## Searching crystals that contain sodium for a target minimum direct gap

Among 11 crystals that contain sodium, I want one whose minimum direct gap is 0.81 eV, within 0.06 eV. I run LDA in CP2K, one candidate after another.

I already have the mean atomic mass for each candidate. It is listed here:

| candidate | structure | mean atomic mass (u) |
|---|---|---|
| NaSbSe2 | R-3m | 75.67 |
| NaTlS2 | R-3m | 72.87 |
| NaYAsBr | R3m | 66.68 |
| NaAgCl2 | P-3m1 | 50.44 |
| Na4SnO3 | Cc | 32.33 |
| NaInS2 | R-3m | 50.48 |
| NaBiO3 | R3c | 55.99 |
| NaAlO2 | P6_3/mmc | 20.49 |
| NaNO2 | Imm2 | 17.25 |
| NaInO2 | R-3m | 42.45 |
| NaInSe2 | R-3m | 73.94 |

My choice follows earlier results for crystals that contain sodium, in which the minimum direct gap is mostly smaller where the mean atomic mass is higher. First candidate: Na4SnO3. Result: 2.00 eV. That is above the target. Next is NaTlS2, with a higher mean atomic mass of 72.87 u. Result: 0.83 eV. That is the crystal sought. I needed two runs to find it.